To find a Fermi velocity of 10.15 ×10⁵ m/s within 0.40 ×10⁵ m/s among 9 crystals of three elements, candidates are calculated one at a time with optB88-vdW in VASP. Structural relaxation was carried out beforehand with PBEsol.

For all candidates, the mean atomic mass is known beforehand and listed below.

| candidate | structure | mean atomic mass (u) |
|---|---|---|
| PdPtW | Imm2 | 161.8 |
| CoNi2Cu | P2/m | 60.0 |
| Al2BiP | R-3m | 73.5 |
| VMnB2 | Amm2 | 31.9 |
| TiMoN2 | P-6m2 | 43.0 |
| HfTaC2 | R-3m | 95.9 |
| ZrWC2 | P-6m2 | 74.8 |
| AgAuHg2 | Pmm2 | 176.5 |
| Zn2AgAu | P4/mmm | 108.9 |

Among crystals of three elements, a higher mean atomic mass has mostly gone with a higher Fermi velocity in earlier results. The choice is guided by this.

1. TiMoN2 comes first and gives 2.07 ×10⁵ m/s.
2. Since the result is too low, we turn to a higher mean atomic mass and take Zn2AgAu (108.9 u). It gives 14.24 ×10⁵ m/s.
3. Linearly, the last two results point to a mean atomic mass of about 86.8 u. Among the remaining candidates, HfTaC2 (95.9 u) is closest. It gives 7.39 ×10⁵ m/s.

The search ended with no match. The guiding rule and the results so far place the mean atomic mass of the wanted crystal between 95.9 u and 108.9 u. No untried candidate lies in this interval. Closest result: HfTaC2, with 7.39 ×10⁵ m/s.